# Finding the share of N replaced by C that gives BN (sheet) the wanted maximum gap near the Fermi level

We want the share of N replaced by C at which BN (sheet) has a maximum gap near the Fermi level of 3.516 eV, within 0.100 eV. The calculations for this are done with HSE06@PBE in GPAW 26.7.0. Keep in mind that the structures were first relaxed with PBE, and only then were the values calculated with another method. Only the settings 0, 6.25, 11.11 and 25 % can be used for the runs, so we have to pick from this list.

The calculation at 0 % comes first and gives 5.654 eV. Here is what we know so far: the first run used the end of the range, and its value is too high. The remaining settings all lie on one side of it. Trying 6.25 % next, we get 3.575 eV. This falls within the tolerance, so the search is finished.